For Mo4SeS7 (Cm) we seek the strain along [010] under uniaxial stress that brings its minimum direct gap to 1.344 eV, allowing a tolerance of 0.005 eV. The calculations are run with PBEsol in SIESTA 5.4.2. The crystal structures had been relaxed beforehand with r2SCAN+D3(BJ). We are restricted to the settings 0, +0.5, +1 and +1.5 %, since runs are possible at these and at no others.

The first run, at 0 %, gives 1.437 eV. The opening run, at an extreme setting, gave too high a value. That leaves settings on a single side. Next is +1 %, with a result of 1.373 eV. A straight line through the last two runs reaches the target at about +1.45 %. The nearest available setting is +1.5 %, which gives 1.344 eV. That result is close enough to the target of 1.344 eV, and the search ends after three runs.

Below, the runs just described are set out in the order in which they were carried out.

| strain (%) | minimum direct gap (eV) |
|---|---|
| 0 | 1.437 |
| 1 | 1.373 |
| 1.5 | 1.344 |